Using PBE+D3(BJ) in GPAW, runs at several settings of the biaxial strain in the (0001) plane are made until the volume per atom of NbWSe2S2 (P3m1) lies within 0.050 Å³ of 19.516 Å³. Calculations are available only at 0, +1, +2 and +3 %.

We start at +3 %, which gives 20.195 Å³. So far the value is too high. The next setting, +1 %, is chosen on the side indicated by the fact that stretching a crystal usually gives it more volume, and it gives 19.536 Å³. The result lies within the tolerance, so the search stops here.